Search over biaxial strain in the (100) plane for a set strain normal to the plane of BaSrRu2O6 (Amm2)

The question is which biaxial strain in the (100) plane brings the strain normal to the plane of BaSrRu2O6 (Amm2) to -0.6 %, within 0.1 %. Calculations with MACE-MPA-0 in MACE answer it. The set of possible settings is limited to -1.5, -0.75, +0.75 and +1.5 %.

Starting at -1.5 % yields 1.2 %. So far the result is too high. Since a crystal that is stretched in a plane usually gets thinner across it, the next setting is -0.75 %. It gave 0.6 %. A straight line through the last two runs reaches the target near +0.75 %. The nearest available setting is +0.75 %. It gives -0.6 %. This meets the target of -0.6 % within the tolerance. The search stops after three runs.